Crystals of space group C2 screened for minimum direct gap

Target: a minimum direct gap of 0.7 eV, within 0.1 eV. Candidates: 9 crystals of space group C2. Method: LDA in SIESTA, one candidate per run. Values of formation energy for each candidate, from earlier calculations, are listed below.

```
candidate      formation energy (eV/atom)
Ga2Au2TeS3                         -0.340
NaIn2CuTe2Se2                      -0.424
Al2Cu2TeS3                         -0.771
LiScBi2O7                          -1.767
Li2Ga2TeS3                         -1.003
CdGe2SnO7                          -1.768
Te8S                               -0.008
AlIn3As2P2                         -0.292
SiO2                               -3.036
```

The selection uses a trend from earlier results for crystals of space group C2: where the formation energy is higher, the minimum direct gap is mostly smaller.

The first candidate is Te8S. Its minimum direct gap comes out as 0.2 eV.

Below target. Next is Ga2Au2TeS3, with a lower formation energy (-0.340 eV/atom). Result: 1.0 eV.

From a straight line through the two most recent results, the target lies at a formation energy of about -0.215 eV/atom. The next run is therefore AlIn3As2P2 (formation energy -0.292 eV/atom), giving 0.7 eV.

The result matches the target, which identifies this crystal as the one sought and ends the search.